Among 11 crystals that contain oxygen, we look for a minimum direct gap of 5.1 eV, within 0.2 eV. Calculations with HSE06 in VASP 6.6.1 handle one candidate at a time. The atomic positions and cells come from an earlier relaxation with PBEsol. The mean atomic mass of each candidate is known in advance, as the table shows:

```
candidate,mean atomic mass (u)
P2O5 (Fdd2),20.28
TaSbO5 (Pmmm),54.67
ScAlO3 (Pnma),23.99
SrTi2PbO6 (Pmm2),48.65
Ba3ZrTi2O9 (Pmm2),49.53
Sc2O3 (P-3m1),27.58
Y2Se2O (Pnma),70.35
AlIn3Cu4O8 (C2/m),47.10
NaAlO2 (Fd-3m),20.49
Cs3CuO (P6_3/mmc),95.66
ScBiO3 (P4mm),60.39
```

The choice of candidates draws on a trend seen in crystals that contain oxygen. There, a higher mean atomic mass mostly goes with a smaller minimum direct gap.

The first calculation is for AlIn3Cu4O8. It yields 2.2 eV. The result is too low. The next pick is P2O5, with a lower mean atomic mass of 20.28 u. It returns 7.4 eV. The last two results define a straight line. It reaches the target at a mean atomic mass of roughly 32.14 u. Sc2O3, at 27.58 u, is the nearest candidate left, and it gives 5.7 eV. Here the search comes to an end. The results and the guiding rule suggest that the mean atomic mass of the wanted crystal lies between 27.58 u and 47.10 u. Every untried candidate lies outside that range. The best result, 5.7 eV, belonged to Sc2O3. That closes the search after three runs.